The question here is at which number of layers the electron affinity of WS2 (P6_3/mmc) reaches 4.270 eV, within 0.010 eV. We answer it with rev-vdW-DF2 calculations in VASP. The available settings are 1, 2, 3 and 4 layers, and no others can be run.

We start at 3 layers and get 4.221 eV.

That falls short of the target. To see which way to go we need a second run, at 1 layer, and it gives 4.012 eV.

That moved away from the target, so we switch to the other side and try 4 layers. The result is 4.263 eV.

That lands within the tolerance, so we are done after three runs.